A search among crystals that contain potassium for a wanted Debye temperature

Among 11 crystals that contain potassium, which one has a Debye temperature of 581 K, within 20 K? To answer this, we calculate the Debye temperature with SevenNet-0 in SevenNet 0.13.0, one candidate after another.

Each candidate's volume per atom is available from earlier calculations. These values appear in the table that follows.

\begin{tabular}{lrr}
\hline
candidate & structure & volume per atom (Å³) \\
\hline
KBa4Bi3O & I4/mcm & 39.87 \\
CsKPbH6O6 & R3 & 12.59 \\
K2NbSbO6 & P4/mmm & 13.27 \\
KNaSb2O6 & R3 & 15.41 \\
K2Si2Ge2O7 & P-3m1 & 15.59 \\
KYHf2O6 & P4/mmm & 13.74 \\
KMnS2 & C2/c & 24.99 \\
ThK2F6 & P-62m & 16.54 \\
KNaTa2O6 & P4/mmm & 12.86 \\
KNaNbSbO6 & F-43m & 12.95 \\
K2TaSbO6 & Fm-3m & 13.03 \\
\hline
\end{tabular}

We draw on earlier results for crystals that contain potassium. In these, a larger volume per atom usually comes with a lower Debye temperature. The search is guided accordingly. The search starts with KNaNbSbO6, which gives 644 K. Too high. We move to a larger volume per atom and select K2Si2Ge2O7, with 15.59 Å³. There the value is 379 K. On a linear estimate, the target corresponds to a volume per atom of about 13.58 Å³. The nearest remaining candidate is KYHf2O6, with a volume per atom of 13.74 Å³. It yields 475 K. This is too low. The next candidate should have a smaller volume per atom. We take K2TaSbO6, with a volume per atom of 13.03 Å³. It gives 584 K. With this result the target is met. The search ends here.